Calculations with PBE+D3(BJ) in the unnamed code serve to find the biaxial strain in the (010) plane that brings the density of Ta2NiS5 (Cmcm) to 6.28 g/cm³, to within 0.01 g/cm³. Calculations are available only at -0.5, 0, +0.5 and +1 %, so the answer must be chosen from these settings.

In the first run, at 0 %, the value obtained is 6.37 g/cm³.
It is known that stretching a crystal usually lowers its density. The present value is too high, so the search moves to +0.5 % and obtains 6.33 g/cm³.
A linear estimate from the last two results puts the target at about +1.12 %, so the run is made at +1 %, the closest setting available, and gives 6.29 g/cm³.
With this result inside the tolerance, the search stops.